## Selecting a crystal by formation energy from crystals of space group Imma

The task is to find, among 12 crystals of space group Imma, one with a formation energy of -1.40 eV/atom within 0.05 eV/atom. Candidates are calculated one by one with PET-MAD-S 1.6 in UPET. From earlier calculations, the candidates have the following values of mean nearest-neighbour distance:

| candidate | mean nearest-neighbour distance (Å) |
|---|---|
| PtSnTe4 | 2.7515 |
| PdPbS2 | 2.4619 |
| InTl | 3.3917 |
| Zr3TiN2 | 2.1815 |
| Zr2HfN4 | 2.1180 |
| ZrPtS4 | 2.4455 |
| HfSnS4 | 2.5593 |
| ZrAlCu | 2.6891 |
| PtSnS4 | 2.4307 |
| PtSnSe4 | 2.5577 |
| PdPt | 2.7716 |
| MoSnS4 | 2.4470 |

Among crystals of space group Imma, a larger mean nearest-neighbour distance has mostly gone with a higher formation energy in earlier results, and the search uses this as a guide.

The search starts with PdPbS2, which gives -0.51 eV/atom.

Since the value lies above the target, Zr2HfN4 is chosen next for its smaller mean nearest-neighbour distance of 2.1180 Å. It yields -1.89 eV/atom.

A linear estimate from the last two results points to a mean nearest-neighbour distance of about 2.2401 Å. The closest remaining candidate is Zr3TiN2, at 2.1815 Å, which gives -1.40 eV/atom.

The result lies within the tolerance, so this crystal is the one sought. The search took three runs.